## In search of the right pressure: the minimum direct gap of InSe (P6_3/mmc)

Calculations with LAK, performed in VASP 6.6.1, are used to locate the pressure at which InSe (P6_3/mmc) has a minimum direct gap of 1.32 eV, within 0.01 eV. The atomic positions and cell shapes come from a prior relaxation at the PBE+D3(BJ) level. Calculations are available only at the following settings: 0, 0.5, 1, 1.5 and 2 GPa.

At 1 GPa, the starting point, the calculation returns 1.27 eV. Because the value is below the target and its trend is not yet known, the next run is placed at 0 GPa. It gives 1.19 eV. A linear estimate from the two most recent results points to roughly 1.62 GPa. The closest setting that can be used is 1.5 GPa, and it yields 1.32 eV. The result falls within the tolerance, which concludes the search.